To find the biaxial strain in the (001) plane at which CdMoTeO6 (P-42_1m) has a volume per atom of 14.683 Å³ (within 0.030 Å³), I ran a series of PET-OMat-S+D3(BJ) calculations with UPET 0.3.1. The choice is restricted to -1.2, 0, +1.2 and +2.4 %, since those are the only settings at which runs can be made.

A first calculation at -1.2 % comes out at 13.998 Å³. At this point the result is too low. We know that stretching a crystal usually gives it more volume, so the search moves to +1.2 %, and that run gives 14.444 Å³. Following a linear estimate based on the last two runs, the target lies near +2.5 %. The nearest available choice, +2.4 %, gives 14.672 Å³. This is close enough to the target of 14.683 Å³, and the search ends after three runs.